To establish the shear strain between [0001] and [11-20] that gives CsBa2PI2 (P-6m2) a mean nearest-neighbour distance of 3.368 Å, within 0.002 Å, a series of LDA calculations is run in GPAW. Calculations are available only at 0, +1.12, +2.25 and +3.38 %.

Initially, a run is made at 0 %. It returns 3.395 Å. A value that is too high at the very edge of the range leaves only one direction open. Accordingly, +1.12 % is tried next, with a result of 3.381 Å. A linear estimate from the last two runs places the target at about +2.2 %. The run is made at +2.25 %, the nearest available setting, and gives 3.367 Å. The result meets the target of 3.368 Å within the tolerance, so the search stops after three runs.

The following table gives all runs in the order in which they were made.

| strain (%) | mean nearest-neighbour distance (Å) |
|---|---|
| 0 | 3.395 |
| 1.12 | 3.381 |
| 2.25 | 3.367 |